Looking through crystals of space group F-43m for a given minimum direct gap

The question is which of 16 crystals of space group F-43m has a minimum direct gap of 5.21 eV, within 0.20 eV. We calculate the minimum direct gap with SCAN in VASP 6.6.1, one candidate at a time. The structures weren't relaxed again. They had been relaxed with PBEsol before.

What we already know for every candidate is the mean atomic mass, listed here.

```
candidate,mean atomic mass (u)
SrCaZrHfO6,49
MgZnAl4O8,23
SiGeO4,27
MgZnAl4Te8,87
BaSrZrHfO6,59
Hf5SiN8,74
CsRbTeI6,123
MgZnAl4S8,32
TiSiO4,23
CsNaGeCl6,49
SrZrHfPbO6,66
Zr5SiN8,43
SiGe5N8,36
In5AgS8,67
MgSc4ZnO8,28
HfSiO4,45
```

For crystals of space group F-43m, the mean atomic mass and the minimum direct gap have mostly moved in opposite directions in earlier results: a higher mean atomic mass, a smaller minimum direct gap. That tells us where to look next.

First we calculate MgZnAl4Te8. The result is 1.12 eV. The value is below the target, so we move to MgZnAl4O8, with its lower mean atomic mass of 23 u. It gives 5.16 eV. This result falls within the tolerance, which makes this crystal the one being looked for.